### Minimum direct gap search among crystals of four elements

Candidates: 12 crystals of four elements. Target minimum direct gap 4.1 eV ± 0.1 eV. One calculation per candidate, r2SCAN+rVV10, VASP 6.6.1. Input structures: relaxed with LDA. Known mean atomic mass for all candidates:

| candidate | mean atomic mass (u) |
|---|---|
| ZrHf2TiO8 (Pmm2) | 52.01 |
| Zn3Cd2Se2S3 (R3m) | 67.51 |
| Ba4Zr3HfO12 (Im-3m) | 59.67 |
| Li2TaNbO6 (C2/m) | 38.37 |
| Ba4Zr3PbO12 (Im-3m) | 61.11 |
| Li2TaNbO6 (R-3) | 38.37 |
| ZrHf2TiO8 (Amm2) | 52.01 |
| BaSrZr2O6 (P4/mmm) | 50.34 |
| CsPbBr2Cl (P4/mmm) | 107.07 |
| Al2In2As3P (R3m) | 67.42 |
| Sc2AlBiO6 (R3) | 42.19 |
| RbNaPb2Cl6 (P4/mmm) | 73.56 |

Guide for the search: in earlier results for crystals of four elements, minimum direct gap mostly falls as mean atomic mass rises, a higher mean atomic mass going with a smaller minimum direct gap.

First candidate: RbNaPb2Cl6. Minimum direct gap: 2.0 eV.

This is too low, so the next candidate has a lower mean atomic mass: Li2TaNbO6 (C2/m), with 38.37 u. It gives 4.2 eV.

This crystal fits. No further candidates checked.